The aim is the share of Cl replaced by Br at which the lattice parameter a of CsMgCl3 (R-3m) comes to 7.7680 Å, within 0.0100 Å. The runs use SevenNet-0 in SevenNet. The accessible settings are limited to 0, 11.1, 55.6, 77.8 and 100 %.

The first run, at 11.1 %, gives 7.4244 Å. The value lies below the target. With one point the direction is unknown, so a second run follows at 77.8 %, giving 7.7293 Å.

The direction was right, the step too small. At 100 %, further along, the value is 7.7655 Å. This matches the target within the tolerance. The search ends here, after three runs.